Which of 10 films that contain lithium has an ionisation energy of 7.42 eV, within a tolerance of 0.20 eV? To answer this, the ionisation energy is computed for each candidate in turn with LDA in VASP. For each candidate the mean nearest-neighbour distance is known from prior calculations, as set out below.

| candidate | crystal structure | film | mean nearest-neighbour distance (Å) |
|---|---|---|---|
| LiF(001) | rock salt | 13.7 Å | 1.9468 |
| RbLiO(11-20) | P6_3/mmc | 3.4 Å | 2.0033 |
| LiZnSb(11-20) | P6_3mc | 8.7 Å | 2.6231 |
| Li3ICl2(100) | I4/mmm | 7.8 Å | 2.4538 |
| LiBSe2(11-20) | P3m1 | 5.3 Å | 2.0654 |
| Li2NbBiO6(11-20) | R-3 | 5.1 Å | 1.9215 |
| SrLiSb(010) | Pnma | 4.7 Å | 2.8605 |
| Li5Br2Cl3(11-20) | R-3m | 3.6 Å | 2.2964 |
| KLiNb2O6(0001) | – | 9 Å, K at the surface | 1.9572 |
| LiNbO3(11-20) | R3c | 7.6 Å | 1.8739 |

Earlier results for films that contain lithium show that those with a larger mean nearest-neighbour distance mostly have a lower ionisation energy, and this tendency guides the choice of candidates.

Starting with SrLiSb(010), the calculated ionisation energy amounts to 3.49 eV. The value lies below the target. The next candidate is therefore LiBSe2(11-20), with a smaller mean nearest-neighbour distance of 2.0654 Å, and its calculation yields 5.25 eV. This result is too low, so a crystal with a smaller mean nearest-neighbour distance is taken next: Li2NbBiO6(11-20), whose mean nearest-neighbour distance is 1.9215 Å. It gives 7.04 eV. A linear estimate from the last two results puts the target near a mean nearest-neighbour distance of 1.8910 Å. Of the candidates still available, LiNbO3(11-20), at 1.8739 Å, is closest, and its calculation yields 7.42 eV. This crystal is therefore the one sought, and the search concludes.